Which of 12 silicon-doped crystals has a maximum gap near the Fermi level of 2.062 eV, within 0.100 eV? The maximum gap near the Fermi level is calculated with PBE in VASP, one candidate at a time.

Earlier calculations give the following values of distance to the site's neighbours for the candidates.

```
candidate  crystal structure                      defect  mean distance to neighbours (Å)
GaAs             zinc blende  Si-doped, cell of 32 atoms                           2.4095
AlGa2AsP2               P3m1  Si-doped, cell of 24 atoms                           2.4203
AlGa4B3N8               Pmm2  Si-doped, cell of 32 atoms                           1.7593
Zn2SnO4                 Imma  Si-doped, cell of 28 atoms                           1.8631
AlGaIn2N4                 Pm  Si-doped, cell of 32 atoms                           1.7944
VBi2AsO8                 I-4  Si-doped, cell of 24 atoms                           2.3972
Hf3N4                  I-43d  Si-doped, cell of 28 atoms                           2.5310
C                    diamond  Si-doped, cell of 54 atoms                           1.7317
Ga6AsN5                 P31m  Si-doped, cell of 36 atoms                           1.8159
B6As                    R-3m  Si-doped, cell of 28 atoms                           2.0496
AlGa2As3                P3m1  Si-doped, cell of 24 atoms                           2.4385
AlBP2                     Pm  Si-doped, cell of 24 atoms                           2.2409
```

For silicon-doped crystals, earlier results suggest that a larger distance to the site's neighbours usually comes with a smaller maximum gap near the Fermi level, so the choice follows that trend.

The search begins with Si-doped AlGa2AsP2, and the result is 0.865 eV. A candidate with a smaller distance to the site's neighbours should bring the value up. The next one is Si-doped B6As, whose distance to the site's neighbours is 2.0496 Å, and it gives 2.028 eV. This matches the target of 2.062 eV within the tolerance. The crystal sought has been found.